This section records a search among 8 crystals that contain niobium for one with a formation energy of -1.547 eV/atom, with a tolerance of 0.090 eV/atom. Candidates are calculated one after another with vdW-DF-C09 using SIESTA. The search is guided by the mean atomic mass, known for all candidates and given below.

| candidate | mean atomic mass (u) |
|---|---|
| NbVNi6 (C2/m) | 62.0 |
| Nb2TeSe2S (P3m1) | 83.9 |
| KScNb2O6 (I-42m) | 36.6 |
| TaNbP2 (P-6m2) | 84.0 |
| HfNb7N8 (Pmmm) | 58.8 |
| TaNbP2 (P3m1) | 84.0 |
| NbV2RuO8 (C2/m) | 35.3 |
| TiNb7N8 (Pmmm) | 50.6 |

The choice is guided by earlier results for crystals that contain niobium: within that group, those with a higher mean atomic mass mostly show a higher formation energy. First, Nb2TeSe2S is calculated, giving a formation energy of -0.860 eV/atom. The result is above the target, which points to a crystal with a lower mean atomic mass. NbVNi6, whose mean atomic mass is 62.0 u, gives -0.294 eV/atom. The result for NbVNi6 moved away from the target, against the rule of thumb, so mean atomic mass is not all that counts. The search continues. Since the result exceeds the target, NbV2RuO8 is chosen next for its lower mean atomic mass of 35.3 u. Its value is -2.496 eV/atom. A linear estimate from the last two results places the target at a mean atomic mass of about 46.8 u. The nearest remaining candidate is TiNb7N8, at 50.6 u, which yields -1.566 eV/atom. This crystal matches the target within the tolerance and is the one sought.